Which of the crystals that contain titanium has the wanted Debye temperature?

The task is to find which of 10 crystals that contain titanium has a Debye temperature of 500.2 K, within 10.0 K. For this, the Debye temperature of one candidate after another is calculated with PBEsol, using VASP.

Before the search is started, the known values of mean nearest-neighbour distance for the candidates are listed, taken from earlier calculations.

| candidate | structure | mean nearest-neighbour distance (Å) |
|---|---|---|
| ZrTiCN | P4/mmm | 2.203 |
| CaLaTiAlO6 | F-43m | 2.042 |
| Zr2Ti2CuAg | P4mm | 2.770 |
| HfTi2N3 | Immm | 2.126 |
| Hf2TiTaN4 | I-4m2 | 2.187 |
| Mg4TiN4 | P-43m | 2.067 |
| TiCu4Pt | F-43m | 2.501 |
| Ti2O3 | R-3c | 1.999 |
| Ti2AlGa | Cmmm | 2.773 |
| TiPd | P4/mmm | 2.752 |

The choice of candidates can be guided by earlier results for crystals that contain titanium. In those, the Debye temperature was mostly lower when the mean nearest-neighbour distance was larger.

The search is started with ZrTiCN. Its Debye temperature comes out as 809.2 K.

A larger mean nearest-neighbour distance should bring the value down, so Ti2AlGa is chosen, with 2.773 Å. Its result is 501.9 K.

The target, 500.2 K, is met within the tolerance, so the search ends with this crystal after two runs.